Question: at which biaxial strain in the (001) plane does the minimum direct gap of ZnTe (zinc blende) reach 2.190 eV, within 0.030 eV? I answer it with G0W0@PBE calculations in VASP 6.6.1. Structure relaxation was done earlier, with PBEsol. The settings available to me are -1.5, 0, +1.5 and +3 %, and no others.

At 0 % the first run gives 2.281 eV. That is too high, and one run does not tell me which way to move, so I try +1.5 % next. It gives 2.123 eV. Neither 0 % nor +1.5 % gets within the tolerance of the target, although 2.190 eV lies between their results and no setting lies between them. I record +1.5 % as closest, at 2.123 eV. By linear interpolation, 2.190 eV would be reached at about +0.9 %.